Finding the pressure at which Nb4CN3 (Pmm2) reaches a target volume per atom

At which pressure does the volume per atom of Nb4CN3 (Pmm2) reach 10.989 Å³, within 0.020 Å³? Calculations with PET-OMat-S in UPET should answer this. The choice is limited to 0, 3, 6, 9 and 12 GPa. Settings in between can't be run.

Run one is at 12 GPa and yields 10.854 Å³. We are too low at the moment. Since pressure lowers the volume per atom, 6 GPa is the sensible next step. It comes out at 11.048 Å³. A linear estimate from the last two points puts the target near 7.8 GPa. We run the closest available setting, 9 GPa, and get 10.949 Å³. Between 6 GPa and 9 GPa there are no other settings, and the target of 10.989 Å³ lies between their results. Neither result is within the tolerance, so no setting fits. The best we have is 9 GPa, giving 10.949 Å³. A linear estimate places the target near 7.8 GPa.